Finding the biaxial strain in the (0001) plane at which Zn2SeS (P3m1) reaches a target mean nearest-neighbour distance

At which biaxial strain in the (0001) plane does the mean nearest-neighbour distance of Zn2SeS (P3m1) reach 2.3802 Å, within 0.0010 Å? This question is answered by calculations with PBEsol in VASP. Runs are available at 0, +1.5, +3 and +4.5 % and at no other settings.

The first run, at +1.5 %, gives 2.3694 Å. Because the current value is too low and stretching a crystal usually moves its atoms apart, the setting is moved accordingly. The run at +3 % gives 2.3800 Å. This result lies within the tolerance of the target, and the search ends here.